For VAl3O6 (R3), we look for the biaxial strain in the (0001) plane at which the density equals 4.235 g/cm³ within 0.010 g/cm³. Each run uses PBE in VASP. The calculations cover only the settings -2, -1, 0, +1 and +2 %.

The search opens with a run at 0 %. It yields 4.125 g/cm³. So far the value is too low. Given that stretching a crystal usually lowers its density, the search turns to -2 %, where the calculation yields 4.239 g/cm³. This meets the target 4.235 g/cm³ within the tolerance and ends the search after two runs.